At which biaxial strain in the (001) plane does the density of SrTi2PbO6 (P4/mmm) reach 6.76 g/cm³, within 0.01 g/cm³? Calculations with PBEsol in VASP 6.6.1 answer this. Keep in mind that the crystal can be computed at 0, +0.75, +1.5 and +2.25 % only.

The search begins with a run at +2.25 %, which gives 6.57 g/cm³.

The value so far is too low. Since stretching a crystal usually lowers its density, the next setting to try is +0.75 %, which gives 6.70 g/cm³.

From a straight line through the two latest points, the target should be near +0.06 %. At 0 %, the nearest possible setting, we get 6.76 g/cm³.

This is within the tolerance of the target, so the search ends here.